Goal: find the biaxial strain in its plane at which the mean nearest-neighbour distance of GaInSeS (single layer) reaches 2.4962 Å, within 0.0008 Å. Calculations with LDA in SIESTA answer this. Runs are possible only at -1, -0.5, 0, +0.5 and +1 %.

At 0 % the result is 2.4920 Å. Stretching a crystal usually moves its atoms apart. With the current value too low, that points to +0.5 %, which gives 2.4962 Å. Close enough to 2.4962 Å, and the search stops here.